Screening crystals of space group C2 for a specified band gap

Which of 11 crystals of space group C2 has a band gap of 1.2 eV, within 0.1 eV? We calculate the band gap with PW91 in VASP 6.6.1, one candidate at a time. The geometries rest on PBEsol, with which we relax each crystal before the calculations reported here.

For every candidate the mean atomic mass is already known. The table gives it.

| candidate | mean atomic mass (u) |
|---|---|
| Na4TiSnO6 | 29.54 |
| In2Au2S3O3 | 76.78 |
| Al2GaIn4As7 | 79.10 |
| SiGeSn2O8 | 38.84 |
| TaNb3P4 | 72.95 |
| Na8Ti3SnO12 | 26.59 |
| Al3In4As7 | 76.05 |
| InTlTe5 | 136.74 |
| LiAgP2S6 | 36.91 |
| Ga3In4As7 | 85.21 |
| Na8TiSn3O12 | 32.50 |

The choice of the next candidate follows a trend seen in earlier results for crystals of space group C2: a higher mean atomic mass mostly comes with a smaller band gap. The search starts with TaNb3P4. Its band gap is 0.0 eV. This result is too low, so we turn to a crystal with a lower mean atomic mass: LiAgP2S6, whose mean atomic mass is 36.91 u. It gives 1.2 eV. The result meets the target of 1.2 eV, so this crystal is the one sought.